**A crystal with the wanted volume per atom among crystals that contain phosphorus**

Among 12 crystals that contain phosphorus, I looked for one with a volume per atom of 22.14 Å³, within 0.40 Å³, calculating one at a time with PBE+D3(BJ) in Quantum ESPRESSO. Below is the mean atomic mass of each candidate, which was known beforehand.

| candidate | structure | mean atomic mass (u) |
|---|---|---|
| In2AsP | R3m | 84 |
| Al2PCl | Pmn2_1 | 30 |
| AuSbPF | P3m1 | 92 |
| Sb2AsPO8 | Pm | 40 |
| BiPF10 | P-1 | 36 |
| AuAsPF | P3m1 | 80 |
| ZnPO3 | R3 | 29 |
| Al3B3SbP2N3 | P-62m | 28 |
| Zn2PCl | P3m1 | 49 |
| AuBiPF | P3m1 | 114 |
| InBSbP | R3m | 70 |
| AlB7P8 | P-6m2 | 22 |

Among crystals that contain phosphorus, a higher mean atomic mass has mostly gone with a larger volume per atom in earlier results. That steered which candidate I picked next. First up was Al3B3SbP2N3, with a result of 14.59 Å³. The value was below the target. Going to a higher mean atomic mass meant AuAsPF, at 80 u, which gave 20.67 Å³. A linear estimate from the last two results gives a mean atomic mass of about 93 u. The nearest candidate still left was AuSbPF (92 u), which gave 22.02 Å³. That puts it within the tolerance, so I stopped the search with this crystal.